We calculate the bulk modulus of 12 crystals of four elements one after the other with PET-OMat-S in UPET, until a value lies within 9.0 GPa of 87.3 GPa. Earlier calculations already provide the mean nearest-neighbour distance for each candidate. These values are:

```
candidate    structure  mean nearest-neighbour distance (Å)
Fe2CoPtB4           Pm                               1.9818
CdHgTeS           P3m1                               2.6536
LuScGaAu         F-43m                               3.0025
NiSnP2O8          C2/m                               1.6209
LiLaCdSb2         Pmmm                               3.0515
NbW4Si7Ge3          Cm                               2.6387
Hf2WMoN4          P4mm                               2.1826
Al3GaIn2Sb6       P3m1                               2.7280
Y6AlGaC2        P4/mmm                               2.6349
Sr4Ca4GeSn3         Pm                               3.2456
Zr7HfC6N2         C2/m                               2.3200
TiTa8NbMo2         P-1                               2.7693
```

Earlier results show a trend for crystals of four elements. Those whose mean nearest-neighbour distance is larger mostly have a lower bulk modulus, and this guides the selection. For Zr7HfC6N2, the first candidate, the bulk modulus comes out at 222.2 GPa. Too high. Next is LuScGaAu, whose mean nearest-neighbour distance is larger at 3.0025 Å. Result: 84.2 GPa. With this result the crystal in question is found, after two runs.